Question: which of 14 crystals that contain copper has a mean nearest-neighbour distance of 2.37 Å, within 0.04 Å? The mean nearest-neighbour distance is calculated for one candidate at a time, with PBE in VASP 6.6.1. Candidates with their known mean atomic mass:

```
candidate,structure,mean atomic mass (u)
GaCuAg,R3m,80
InCuPtSn,F-43m,123
CaCuS2,P4/mmm,42
CuSn3,P4/mmm,105
CuSbS2,R3m,62
Al2NiCu,Heusler,44
MgCu2O3,Cmc2_1,33
CuGeO2,Cmc2_1,42
LiCuO,I4/mmm,29
CoCu2Ag,P6/mmm,73
Al4Cu,I4/mmm,34
SrCuSb,half-Heusler,91
TaAl7CuW2,Cm,73
V2Cu2O7,C2/m,31
```

For crystals that contain copper, earlier results link a higher mean atomic mass with a larger mean nearest-neighbour distance in most cases. Candidates are picked with this in mind. For CuSn3, taken first, the mean nearest-neighbour distance is 3.00 Å. To bring the value down, CuSbS2 is chosen (mean atomic mass 62 u, lower). Result: 2.39 Å. That matches. Search done after two runs.